# Finding the pressure that gives RbV2SbO6 (I-42m) a chosen mean nearest-neighbour distance

We want to know at which pressure the mean nearest-neighbour distance of RbV2SbO6 (I-42m) comes to 2.0660 Å, allowing a deviation of 0.0008 Å. Calculations with SevenNet-0 in SevenNet give the answer. Keep in mind that the settings are fixed in advance. Only 0, 3, 6 and 9 GPa can be used.

The first run, at 0 GPa, gives 2.0770 Å. We know that pressure usually brings the atoms closer together. With the current value too high, this points to 3 GPa as the next setting, which gives 2.0659 Å. With this result close enough to 2.0660 Å, the search ends after two runs. Between the runs, an interpolation gives about 2.97 GPa as the point where the value equals 2.0660 Å exactly.